**Finding the share of Pb replaced by Sn that gives MgPb4Te2Se3 (Cm) the wanted lattice parameter b**

To find out at which share of Pb replaced by Sn the lattice parameter b of MgPb4Te2Se3 (Cm) equals 6.27 Å within 0.01 Å, a series of PBE runs was made in VASP. Runs exist for 0, 25, 50, 75 and 100 % and for no other settings.

Starting at 75 %, we get 6.23 Å. This is too low. A single run can't tell us which way to move, so the next run is at 50 %, giving 6.27 Å. That is within the tolerance, so the search stops here.